Finding the right biaxial strain in the (110) plane for a chosen volume per atom in CeMo2Si2C (P4/mmm)

We look for the biaxial strain in the (110) plane that gives CeMo2Si2C (P4/mmm) a volume per atom of 15.53 Å³, within 0.01 Å³. Each run is a PBEsol calculation in GPAW 26.7.0. Runs were possible at a fixed set of settings only. These were 0, +0.5, +1 and +1.5 %.

A first calculation at 0 % gives 15.45 Å³.

The current value is too low. Here the physics helps, since stretching a crystal usually gives it more volume. The next setting is therefore +0.5 %. It gives 15.53 Å³.

That is within the tolerance, and the search ends.